We want to find the strain along [111] under uniaxial stress at which TiCo (CsCl type) has a volume per atom of 12.36 Å³, with a tolerance of 0.01 Å³. To do this, we run MEAM calculations in LAMMPS at several settings. Runs were not possible at arbitrary settings. We could use -2.25, -1.5, -0.75 and 0 % and no others.

The first run, at 0 %, gives 12.47 Å³. The result so far is too high. Since stretching a crystal usually gives it more volume, the next setting should lie on the side that corrects this, so we ran -1.5 %, which gave 12.36 Å³. This meets the target within the tolerance, and the search stops here. All together, two runs were made.